The strain along [001] under uniaxial stress at which the band gap of Zr2NbAlO8 (I-4) reaches 3.39 eV, within 0.01 eV, is determined from r2SCAN calculations performed with VASP. Runs could be performed at -3, -2, -1 and 0 % only.

An initial run at -2 % yields 3.31 eV.

As this value lies below the target and the direction of change is not yet known, a second run is performed at 0 %, giving 3.39 eV.

The tolerance is therefore satisfied, and the search was completed after two runs.